The task is to find, among 16 crystals that contain titanium, one with a density of states near the Fermi level of 0.92 states/eV per atom (within 0.05 states/eV per atom). Candidates are calculated one by one using revPBE in Elk. Before the calculations, each structure was relaxed with PBEsol.

Already known for all candidates is the mean atomic mass, listed below.

| candidate | structure | mean atomic mass (u) |
|---|---|---|
| TiNi | P4/nmm | 53.28 |
| TiAl2 | fluorite | 33.94 |
| HfTi | CsCl type | 113.18 |
| TiAl3 | I4/mmm | 32.20 |
| TiAu | P4/nmm | 122.42 |
| TiWC | P3m1 | 81.24 |
| TiN | rock salt | 30.94 |
| Ti2CuRu | P4/mmm | 65.09 |
| TiNbCN | P4/mmm | 41.70 |
| Zr2TiN3 | P-3m1 | 45.39 |
| HfTi | R-3m | 113.18 |
| TiAl3 | Cu3Au type | 32.20 |
| TiNbAsC | P4/mmm | 56.93 |
| TiCu | P4/nmm | 55.71 |
| TiB2 | P6/mmm | 23.16 |
| Ti3Hg | Cu3Au type | 86.05 |

In earlier results for crystals that contain titanium, the density of states near the Fermi level was mostly higher where the mean atomic mass was higher. This helps decide which candidate to try.

First up is TiNbCN, with a density of states near the Fermi level of 0.38 states/eV per atom.

That is too low, so next is a crystal with a higher mean atomic mass. This is Ti2CuRu, at 65.09 u, and it gives 0.94 states/eV per atom.

That fits the target of 0.92 states/eV per atom. The crystal is found after two runs.